This part of the work searches over biaxial strain in the (010) plane for AlCu (P-1) until its density matches 5.346 g/cm³ to within 0.009 g/cm³, using PBEsol calculations in SIESTA. For now, the set of settings we can run is limited to 0, +0.8, +1.6 and +2.4 %.

First up is the run at 0 %, which gives 5.463 g/cm³. So far the result is too high. Since stretching a crystal usually lowers its density, we moved to +1.6 % next, and that gave 5.348 g/cm³. That result falls inside the tolerance, which completes the search.